For Th2CeO6 (Immm), at which strain along [001] under uniaxial stress does the band gap come to 2.078 eV within 0.004 eV? This is settled by r2SCAN calculations in VASP 6.6.1. For reference, the available settings are -1.6, -0.8, 0, +0.8 and +1.6 %, and no others.

We begin at 0 %, which gives 2.127 eV.

Too high so far. A second run at +1.6 % is needed to see which way to move. Result: 2.081 eV.

Inside the tolerance, so no further runs are needed. Two runs in all.